Control of the effective hole mass of Hf2Pt2Se3S5 (single layer) by biaxial strain in its plane

The target is an effective hole mass of 0.90 mₑ ± 0.04 mₑ for Hf2Pt2Se3S5 (single layer). The required biaxial strain in its plane is found from PBEsol runs in Quantum ESPRESSO. The accessible settings are restricted to 0, +0.75, +1.5 and +3 %.

Starting at 0 % gives 0.28 mₑ.

Since the first run used an end setting and fell short, the remaining candidates lie on one side only. The next run, at +0.75 %, gives 0.89 mₑ.

This satisfies the tolerance, and the search is complete after two runs.